Calculations with MACE-MPA-0+D3(BJ) in MACE 0.3.16 are made for one candidate at a time, to find which of 13 crystals of 5 elements has a Young's modulus of 229.39 GPa within 8.00 GPa. The formation energy of each candidate is known from earlier calculations and is listed below.

```
candidate      structure  formation energy (eV/atom)
Zn2Al2GaInO8        C2/m                      −2.304
CaLiGeHO4           P2_1                      −2.287
BaSrZrSnO6          P4mm                      −2.960
Zn2Cd2TeSe2S        P3m1                      −0.554
LaYScAlO6             R3                      −3.638
Zn2Al2GaInO8          Cm                      −2.253
Ga3InTe2SeS           Cm                      −0.421
In3Sb3Te2SeS6         Cm                      −0.421
In3TlCdAs4Se         R3m                      −0.186
HfSiGeSnO8            Pm                      −2.518
SrLi2TaNbO7         I4mm                      −2.914
MgZn5Hg2Te4S4         P1                      −0.500
Zn4SiGeSn2O12         R3                      −1.865
```

For crystals of 5 elements, a higher formation energy has mostly been found together with a lower Young's modulus. The next candidate is chosen on this basis.

1. The search starts with CaLiGeHO4, giving 117.74 GPa.
2. This is too low, so a crystal with a lower formation energy is taken next: LaYScAlO6, with −3.638 eV/atom. It gives 227.67 GPa.

This crystal matches the target of 229.39 GPa, and the search is stopped.